The aim was a minimum direct gap of 1.76 eV for MoS2 (R3m), within 0.01 eV, by varying the biaxial strain in the (0001) plane. Calculations used LDA in CP2K. Only 0, +0.75, +1.5 and +2.25 % are available as settings for the runs.

A first calculation at 0 % yields 1.84 eV. The result of the first run was too high. That run used a setting at the end of the range, so only one side was left to search. With +0.75 %, the value was 1.76 eV. The search stops here, since the result matches 1.76 eV within the tolerance.